Reaching a target pressure for BP (zinc blende) by adjusting the volume per atom

Here is our question. At which volume per atom does the pressure of BP (zinc blende) reach 6.4 GPa, within 0.4 GPa? We answer it with r2SCAN+rVV10 calculations in the unnamed code. Only the following settings can be chosen for a run: 10.58, 10.928, 11.214, 11.277, 11.626, 11.682, 11.975, 12.324 and 12.672 Å³.

First we try 10.928 Å³. We obtain 11.9 GPa. The current value is too high. Here the physics helps, since a smaller volume means a higher pressure. The next setting is therefore 11.214 Å³. It gives 6.6 GPa. We have hit the target within the tolerance. The search is over.